The question was at which pressure the mean nearest-neighbour distance of Ag3Au3Sb2 (R3m) reached 2.7913 Å, within 0.0040 Å. We answered it with PBEsol calculations in VASP. The answer had to come from runs at 0, 4, 8 and 16 GPa. Those were the only settings allowed.

We started at 0 GPa. The result was 2.8821 Å. Pressure usually brings the atoms closer together. The value so far was too high, so this fixed the side to search. We ran 4 GPa and obtained 2.8586 Å. We drew a straight line through the last two results. It hit the target near 15.5 GPa. We ran the closest setting, 16 GPa, and got 2.7940 Å. That met the tolerance. The search was over after three runs.